We search among 11 films with (001) faces for one with an electron affinity of 4.206 eV within 0.100 eV, computing one candidate after the other with PBEsol in GPAW 26.7.0.

Earlier calculations supply the band gap for all candidates. We list them in the table below.

```
candidate      crystal structure                    film  band gap (eV)
YTaO4(001)                  P2_1                   5.3 Å          2.485
GeTe(001)                 P4/nmm                  13.3 Å          0.391
PbF2(001)                   Pnma                  15.3 Å          4.230
CaBr2(001)                  Pnnm                  10.8 Å          4.366
Si(001)                  diamond         5.4 Å, H-capped          1.907
KCl(001)               rock salt                  12.5 Å          5.040
Ge(001)                  diamond         5.8 Å, H-capped          1.842
Hf3Se2O4(001)                  –  8 Å, Se at the surface          0.904
TiGeO4(001)               P2_1/c                   4.9 Å          2.391
AlHO2(001)                  Pa-3                   7.1 Å          4.077
NaAsF6(001)                Fm-3m                   4.0 Å          5.415
```

Earlier results on films with (001) faces guide the search. In that group, crystals whose band gap is larger mostly have a smaller electron affinity.

1. CaBr2(001) comes first. Its electron affinity is 2.081 eV.
2. That is too low, so we take a crystal with a smaller band gap: Ge(001), with 1.842 eV. It gives 3.260 eV.
3. Too low, so we turn to a smaller band gap and pick GeTe(001) (0.391 eV). The result is 4.146 eV.

With this the target 4.206 eV is reached, and this crystal is our answer. The search uses three runs.